**Identifying a crystal with a prescribed volume per atom among crystals that contain magnesium**

To find a crystal among 11 crystals that contain magnesium whose volume per atom equals 16.272 Å³ within 0.800 Å³, we calculated the volume per atom candidate by candidate using r2SCAN in VASP.

The mean atomic mass of each candidate is already known and is listed in the following table.

| candidate | mean atomic mass (u) |
|---|---|
| Mg2AsI (R3m) | 63 |
| MgCdHgSe3 (P3m1) | 96 |
| Mg3Sn2As2O2 (I4/mmm) | 55 |
| Li2MgGa (P6_3/mmc) | 27 |
| MgCd2Hg3Se6 (P3m1) | 110 |
| MgSn2Pb2Te5 (P4mm) | 131 |
| MgSb2O6 (P-42_1m) | 40 |
| MgZnGe2O6 (Cm) | 33 |
| MgN2 (I4/mmm) | 17 |
| BaMgO2 (P4/mmm) | 48 |
| MgAg2SiTe4 (I-4) | 97 |

Earlier results for crystals that contain magnesium show that those with a higher mean atomic mass mostly also have a larger volume per atom, and this trend guided the choice among the candidates.

The search started with MgAg2SiTe4, whose volume per atom comes out as 31.218 Å³. This is above the target, so we turned to a crystal with a lower mean atomic mass, namely MgZnGe2O6 (33 u), which gives 10.757 Å³. Going by a linear estimate through the last two results, the target lies at a mean atomic mass near 50 u. Among the remaining crystals, BaMgO2 is closest with 48 u, and it gives 16.674 Å³. Its value matches the target of 16.272 Å³ within the tolerance, so this is the crystal that was sought.